The task is to find the share of S replaced by Te at which W2MoSe2S4 (single layer) has a lattice parameter b of 17.60 Å. A result within 0.07 Å counts. We use PET-MAD-S 1.6+D3(BJ) in UPET. The answer must come from the settings we can actually run. Those are 0, 25, 50, 75 and 100 %, and only those.

Run one, at 0 %, gives 16.77 Å. The first run sat at the edge of the available settings. Its result was too low, so every remaining candidate lies on one side. We try 50 % and get 17.22 Å. Draw a straight line through the last two runs. It reaches the target at about 92 %. The nearest available setting is 100 %. It gives 18.08 Å. From a straight line through the last two results, we expect the target near 72 %. The nearest setting on offer is 75 %. There we get 17.64 Å. That is within the tolerance, so the search ends.

Here is the full list of runs. The order is the order of calculation.

\begin{tabular}{lr}
\hline
share replaced (\%) & b (Å) \\
\hline
0 & 16.77 \\
50 & 17.22 \\
100 & 18.08 \\
75 & 17.64 \\
\hline
\end{tabular}